## The bulk modulus of crystals of space group Pm-3m that contain oxygen and how to select by it

We want to find, among 13 crystals of space group Pm-3m that contain oxygen, a crystal with a bulk modulus of 103 GPa, allowing 9 GPa either way. The bulk modulus is calculated one candidate after another with PBEsol in SIESTA.

The table below lists, for each candidate, the volume per atom obtained in earlier calculations.

| candidate | volume per atom (Å³) |
|---|---|
| Ca3GeO | 20.53 |
| Ag3IO | 19.02 |
| Ca3SiO | 20.28 |
| K3IO | 29.20 |
| Mg3CuO4 | 9.40 |
| MgCd3O4 | 12.40 |
| La3SnO | 25.24 |
| NbO | 12.30 |
| WO | 11.52 |
| Ca3CO | 17.95 |
| La3ZrO | 25.25 |
| Na3IO | 20.52 |
| Cu3IO | 14.57 |

Earlier results for crystals of space group Pm-3m that contain oxygen show that volume per atom and bulk modulus mostly move in opposite directions, so that a larger volume per atom tends to go with a smaller value of bulk modulus. We use this to guide the choice among the candidates.

The first candidate is NbO, and its bulk modulus comes out as 269 GPa. We are above the target and therefore move to a larger volume per atom. For La3SnO, at 25.24 Å³, we find 80 GPa. That falls short, so we pick a candidate with a smaller volume per atom, namely Ca3GeO (20.53 Å³), which yields 61 GPa. The step to Ca3GeO went against the rule of thumb and away from the target. The volume per atom alone does not settle the matter, so we go on. We are below the target and therefore move to a smaller volume per atom. For Ca3CO, at 17.95 Å³, we find 72 GPa. This is too low, so we turn to a crystal with a smaller volume per atom: Cu3IO, whose volume per atom is 14.57 Å³. It gives 105 GPa. The result meets the condition, so this is the crystal sought, found after five runs.